# Searching films that contain sulfur for a target electron affinity

Among 9 films that contain sulfur, I looked for one with an electron affinity of 4.007 eV, within 0.050 eV. I calculated the electron affinity with PBE in VASP 6.6.1, one candidate at a time. Before these calculations, the crystal structures were relaxed with r2SCAN. Here are the candidates with their band gap, as found in earlier calculations:

```
candidate       crystal structure    film  band gap (eV)
AlCuS2(110)                 I-42d   3.7 Å           2.70
ZrSO(101)                  P4/nmm   9.3 Å           1.40
PbSbS2Br(100)                C2/m  13.7 Å           1.02
Tl3AsSe2S(010)                 Cm   9.6 Å           1.35
CdZnS2(11-20)                 R3m   9.9 Å           1.90
BaNa2S2(11-20)              P-3m1  13.6 Å           2.48
Zr2HfS6(11-20)              P-3m1   4.7 Å           0.39
MgCdSeS(11-20)               P3m1   4.2 Å           2.79
GaCuS2(110)                 I-42d  11.3 Å           1.39
```

Among films that contain sulfur, the earlier calculations mostly pair a larger band gap with a smaller electron affinity. I applied this rule only to films that contain sulfur when choosing the next candidate.

I calculated AlCuS2(110) first. The result was 3.188 eV. That is too low, so I moved to a crystal with a smaller band gap: CdZnS2(11-20), at 1.90 eV. It gave 4.043 eV. Since this result is within the tolerance, I stopped here. This is the crystal the search was for.